Calculations with PBE in CP2K 2026.2 are used to search 11 crystals of space group R3m for one with a minimum direct gap of 3.15 eV, within 0.06 eV. Only one candidate is calculated at a time. Prior to these calculations, each crystal structure was relaxed with LDA.

Values of mean atomic mass, already available for all candidates, are listed here.

```
candidate,mean atomic mass (u)
HgPbTeS,142
Al5SbAs3P,51
MgZn3CdS5,49
ZnS,49
Al2Ga3As2P3,51
Al2Ga2In3P7,54
YSc2In2N5,48
MgZn4S5,45
Hf2AgIrSn2,149
Al3GaInN5,34
Lu3GaInN5,78
```

Earlier results for crystals of space group R3m show a tendency for a higher mean atomic mass to go with a smaller minimum direct gap, and this tendency guides the search. For Lu3GaInN5, taken first, the minimum direct gap comes out as 1.61 eV. As the result is too low, MgZn4S5 is taken next, its mean atomic mass of 45 u being lower. The calculation gives 2.36 eV. Since the result falls short of the target, the next candidate should have a lower mean atomic mass. Al3GaInN5 is chosen (34 u), and 3.18 eV is obtained. This crystal is therefore the one sought, and the search is ended.